Can one of 11 crystals that contain potassium reach a volume per atom of 28.6 Å³? A match within 1.0 Å³ counts. We test candidates one after another with PBE, run in Quantum ESPRESSO.

The table below gives the mean atomic mass of each candidate, which is known in advance.

| candidate | structure | mean atomic mass (u) |
|---|---|---|
| K2GaAuI6 | P4/mmm | 111 |
| KNaO | half-Heusler | 26 |
| KLi2AuO2 | Ama2 | 47 |
| CsKGeH6O6 | R3 | 23 |
| KIn2AgS4 | I-4 | 63 |
| KAsO2 | R-3m | 37 |
| KLiO | half-Heusler | 21 |
| K2Ba3Ca3 | R3m | 76 |
| CsKCl2 | P4/mmm | 61 |
| K8SeS3 | Pm-3m | 41 |
| K5Ca2Bi3 | I4/mmm | 90 |

A rule of thumb guides the next pick. In earlier results for crystals that contain potassium, those with a higher mean atomic mass mostly have a larger volume per atom.

We start with KLiO. The result is 16.7 Å³. To bring the value up, we need a higher mean atomic mass. KLi2AuO2 has 47 u and gives 16.0 Å³. The result for KLi2AuO2 moved away from the target, against the rule of thumb. So the mean atomic mass is not all that counts. The search goes on. To bring the value up, we need a higher mean atomic mass. KIn2AgS4 has 63 u and gives 28.0 Å³. That is close enough to 28.6 Å³. The search among the crystals ends here.